Using r2SCAN in VASP, we looked for the share of As replaced by Sb at which the mean nearest-neighbour distance of AlAs (zinc blende) equals 2.639 Å to within 0.020 Å. The calculations can only be carried out at 0, 25, 50, 75 and 100 %, so the answer has to come from among these settings.

The first run, at 0 %, gives 2.458 Å.

Since the extreme setting we began with gave a value that was too low, the search could only proceed in one direction. Running 25 % next gave 2.499 Å.

The last step went the right way but not far enough, so the next run goes further, to 50 %. It gives 2.537 Å.

Since the last run approached the target without reaching it, we move on to 75 % and obtain 2.571 Å.

The direction is right but the step was too small. Going further to 100 % gives 2.677 Å.

The target of 2.639 Å lies between the results for 75 % and 100 %, two neighbouring settings, and neither is close enough to count. The search therefore ends with 100 % as the closest setting, at 2.677 Å. Linear interpolation between the two results suggests the target would be reached at about 91 %.